Setting the mean nearest-neighbour distance of W5Mo (C2/m) through the thickness of a film with (100) faces

I looked for the thickness of a film with (100) faces at which the mean nearest-neighbour distance of W5Mo (C2/m) reaches 2.724 Å, within 0.001 Å, by calculating it with EAM in LAMMPS. Only 4.7, 9.5, 14.2 and 18.9 Å can be used as settings.

The first run, at 14.2 Å, gives 2.729 Å. The value is too high. Since one run alone does not indicate the direction, I tried 9.5 Å next and obtained 2.724 Å. This is within the tolerance of the target, so I stopped the search here.